## Dependence of the density of GaInSe2 (R3m) on biaxial strain in the (0001) plane

Calculations with PBE+D3(BJ) in GPAW were used to find the biaxial strain in the (0001) plane at which GaInSe2 (R3m) has a density of 5.214 g/cm³, within 0.010 g/cm³. The accessible settings are restricted to -1, 0, +1 and +2 %.

A first calculation at +1 % yielded 5.270 g/cm³. So far the result is too high. It is known that stretching a crystal usually lowers its density. The search therefore moves to +2 %. There the value is 5.207 g/cm³.

This meets the tolerance. In total, the search required two runs. An interpolation between the runs places the exact value of 5.214 g/cm³ at about +1.89 %.